Selection of a crystal by minimum optical phonon frequency from crystals of space group I-42d

Which of 9 crystals of space group I-42d had a minimum optical phonon frequency of 46 cm⁻¹, to within 4 cm⁻¹, was determined by calculating one candidate at a time with PBEsol in the unnamed plane-wave code.

The following table gives the volume per atom of the candidates, as found in earlier calculations.

| candidate | volume per atom (Å³) |
|---|---|
| LiAlTe2 | 29.457 |
| LiAlS2 | 19.561 |
| LiAlO2 | 10.117 |
| YCuTe2 | 31.921 |
| CuSnP2 | 20.720 |
| Hg2TeSe | 31.551 |
| CuPN2 | 9.464 |
| LiAlSe2 | 22.887 |
| In2BiAs | 32.664 |

In earlier results for crystals of space group I-42d, those with a larger volume per atom had mostly shown a lower minimum optical phonon frequency. The candidates were selected on this basis.

Calculation began with CuSnP2, whose minimum optical phonon frequency came out at 84 cm⁻¹. The value lay above the target. LiAlSe2, with a larger volume per atom of 22.887 Å³, was calculated next and gave 72 cm⁻¹. A straight line through the last two results put the target at a volume per atom of about 27.582 Å³. Of the remaining candidates, LiAlTe2 (29.457 Å³) came nearest and gave 46 cm⁻¹. With this result, the crystal that had been sought was found after three runs.